Which of 13 elemental crystals has a Fermi velocity of 11.6 ×10⁵ m/s (tolerance 0.4 ×10⁵ m/s)? Candidates are evaluated sequentially with RPBE in GPAW 26.7.0.

For each candidate, the volume per atom is available from earlier calculations and is given in the table below.

| candidate | structure | volume per atom (Å³) |
|---|---|---|
| V | bcc | 13.89 |
| Si | I4_1/amd | 15.62 |
| Sb | Pm-3m | 30.84 |
| Ir | fcc | 14.62 |
| Nb | bcc | 18.33 |
| Mo | bcc | 15.97 |
| Ni | bcc | 11.28 |
| Ru | bcc | 14.41 |
| Cd | hcp | 23.86 |
| Nb | fcc | 18.98 |
| W | bcc | 16.30 |
| Mg | hcp | 23.62 |
| Ta | bcc | 18.62 |

Earlier results for elemental crystals show that a larger volume per atom mostly accompanies a higher Fermi velocity. This trend guides the choice of candidates.

The search starts with Mo: 7.6 ×10⁵ m/s. The result is too low. Next is a crystal with a larger volume per atom: Mg, with 23.62 Å³. It gives 9.3 ×10⁵ m/s. The last value lies below the target. Moving to a larger volume per atom, Cd (23.86 Å³) is calculated, and 11.8 ×10⁵ m/s is obtained. This crystal meets the criterion. The search ends after three runs.